The Debye temperature of 12 crystals that contain aluminium is calculated one by one with PET-OMAD-S (UPET) until one reaches 377 K within 10 K. Known values of volume per atom from previous calculations, per candidate:

| candidate | structure | volume per atom (Å³) |
|---|---|---|
| Al2Ga4As3P3 | C2 | 21.45 |
| AlGa2InSb4 | Pmm2 | 30.12 |
| Sc4AlN5 | C2/m | 10.60 |
| Al2InSbP2 | P3m1 | 24.37 |
| Al4As3P | I-42m | 22.24 |
| Al3PtRh2 | Cmmm | 13.51 |
| Al5InAs3P3 | Pm | 22.42 |
| Al4Bi2SbAs | P-42m | 28.76 |
| AlGa2SbP2 | I-4m2 | 22.75 |
| Al4Ga4P7N | Cm | 18.95 |
| Al2In2SbAs3 | R3m | 27.09 |
| YSc2AlGaIn3N8 | Cm | 11.52 |

For crystals that contain aluminium, earlier results give a trend: where the volume per atom is larger, the Debye temperature is mostly lower. The choice of candidates follows this. The first candidate, Al4Ga4P7N, gives 455 K. Above target. The next candidate, Al2Ga4As3P3, has a larger volume per atom of 21.45 Å³ and returns 368 K. Accepted as the crystal looked for. Total: two runs.